## Search among crystals of space group R3m that contain phosphorus for a target elastic constant C11

Among 8 crystals of space group R3m that contain phosphorus, the search looks for an elastic constant C11 of 108 GPa, allowing 2 GPa. Each candidate is calculated separately with SevenNet-0 in SevenNet 0.13.0.

Known values of the formation energy, from previous calculations, for all candidates:

```
candidate,formation energy (eV/atom)
LaErAsP,-1.56
Al7Sb2As2P3,-0.43
Ga5SbAs2P2,-0.31
Ga7Sb2P5,-0.30
B8AsP3N4,-0.25
In7As6P,-0.22
In5SbAs2P2,-0.18
Al5SbAs2P2,-0.46
```

The choice of the next candidate follows a trend from earlier results for crystals of space group R3m that contain phosphorus: where the formation energy is higher, the elastic constant C11 is mostly lower.

The first candidate is Ga5SbAs2P2. Its elastic constant C11 comes out as 92 GPa.

Since the value is below the target, the search moves to a lower formation energy. Al7Sb2As2P3, at -0.43 eV/atom, yields 109 GPa.

The search ends with this crystal.